The aim is to find which of 12 crystals that contain tin has a band gap of 3.965 eV, within 0.100 eV. The band gap is calculated for one candidate at a time with HSEsol in VASP 6.6.1. The structures used here had been relaxed previously with a separate method, PBE.

The candidates and their known mean atomic mass are listed below.

<table>
<tr><th>candidate</th><th>structure</th><th>mean atomic mass (u)</th></tr>
<tr><td>Rb2SnI3Br3</td><td>Fmm2</td><td>101.1</td></tr>
<tr><td>Li2WSnO6</td><td>R3</td><td>41.2</td></tr>
<tr><td>MgZn2CdSn2O8</td><td>Pm</td><td>45.2</td></tr>
<tr><td>Si2GeSnO8</td><td>Cmm2</td><td>31.3</td></tr>
<tr><td>Si3Ge4Sn</td><td>P-43m</td><td>61.7</td></tr>
<tr><td>BaSr2Sn3O9</td><td>P4/mmm</td><td>54.2</td></tr>
<tr><td>ZnSnN2</td><td>P-4m2</td><td>53.0</td></tr>
<tr><td>HfSnO4</td><td>P-4m2</td><td>60.2</td></tr>
<tr><td>Si2Ge3Sn</td><td>I-4m2</td><td>65.5</td></tr>
<tr><td>GeSnSb2Te5</td><td>Cm</td><td>119.2</td></tr>
<tr><td>HfSnPb2O6</td><td>Pmm2</td><td>80.8</td></tr>
<tr><td>GeSnC2</td><td>R3m</td><td>53.8</td></tr>
</table>

The choice was guided by a trend found in earlier results for crystals that contain tin: where the mean atomic mass is higher, the band gap is mostly smaller.

1. MgZn2CdSn2O8 is calculated first and gives 2.374 eV.
2. The value falls short of the target. The next candidate therefore has a lower mean atomic mass: Si2GeSnO8, at 31.3 u, which gives 3.951 eV.

Its value lies within the tolerance, and it is thus the crystal sought.